Which of the films that contain oxygen has the wanted electron affinity

Which of 9 films that contain oxygen comes to an electron affinity of 5.44 eV, within 0.10 eV, is found by calculating the candidates one after another with PBE in Quantum ESPRESSO 7.5. Earlier calculations already provide the mean nearest-neighbour distance of each candidate, as listed below.

| candidate | crystal structure | film | mean nearest-neighbour distance (Å) |
|---|---|---|---|
| TiGeO4(010) | Cmmm | 16.3 Å | 1.90 |
| In2O3(10-11) | R-3c | 4.6 Å | 2.09 |
| YNbO4(010) | Imm2 | 6.6 Å | 1.94 |
| Ga2O3(001) | C2/m | 5.7 Å | 1.85 |
| SnSiO4(010) | Cmmm | 9.8 Å | 1.86 |
| TeO2(010) | P2_12_12_1 | 5.1 Å | 1.87 |
| LaLuO3(11-20) | P3m1 | 5.6 Å | 2.15 |
| BaWO4(001) | I4_1/a | 6.5 Å | 1.96 |
| Mg5ZnO6(100) | C2/m | 13.6 Å | 2.08 |

In earlier results for films that contain oxygen, the mean nearest-neighbour distance and the electron affinity have mostly moved in opposite directions, so that a larger mean nearest-neighbour distance meant a smaller electron affinity. The search follows this trend.

For TeO2(010), tried first, the electron affinity is 2.85 eV. The result is below the target. Turning to a crystal with a smaller mean nearest-neighbour distance, we pick Ga2O3(001) (1.85 Å) and get 5.47 eV. The target of 5.44 eV has now been reached closely enough, and this crystal ends the search after two runs.